## Searching crystals that contain nitrogen for a target elastic constant C12

We search 10 crystals that contain nitrogen for one with an elastic constant C12 of 185.9 GPa, within 3.0 GPa, and calculate each candidate in turn with PET-OMat-S+D3(BJ) in UPET. Earlier calculations give the mean nearest-neighbour distance for every candidate, as the following table shows.

| candidate | mean nearest-neighbour distance (Å) |
|---|---|
| InN (zinc blende) | 2.172 |
| GaAlN2 (P3m1) | 1.910 |
| Si3Ge3N8 (R3) | 1.765 |
| Zr3Ge3N8 (R3) | 1.899 |
| YScAlN3 (P3m1) | 2.209 |
| AlN (zinc blende) | 1.893 |
| GaN (zinc blende) | 1.956 |
| BN (zinc blende) | 1.560 |
| YSc2AlN4 (P4/mmm) | 2.092 |
| LaNbN2Cl2 (R3m) | 2.329 |

We choose candidates using a trend from earlier results for crystals that contain nitrogen: where the mean nearest-neighbour distance is larger, the elastic constant C12 is mostly lower. The first candidate is InN, and its elastic constant C12 comes out as 105.7 GPa. We need a higher result, so we take Si3Ge3N8, with a smaller mean nearest-neighbour distance of 1.765 Å. The calculation gives 140.0 GPa. This is too low, so we move to a crystal with a smaller mean nearest-neighbour distance: BN, with 1.560 Å. It gives 187.1 GPa. This is the crystal we look for, and no further candidates are needed.